You want to know what biaxial strain in the (0001) plane brings the mean nearest-neighbour distance of AlN (wurtzite) to 1.8951 Å, give or take 0.0010 Å. I find out with r2SCAN+D4 in the unnamed code. The available runs cover 0, +1, +2 and +3 %, with nothing in between.

At 0 %, the first run comes out at 1.8829 Å. At this point the result is too low, and stretching a crystal usually moves its atoms apart. That points to +2 %, and the run there gives 1.9002 Å.

Going by a straight line through the last two points, the target lies at about +1.4 %. So I take +1 %, the nearest setting, which gives 1.8947 Å. That is within the tolerance, and the search stops here.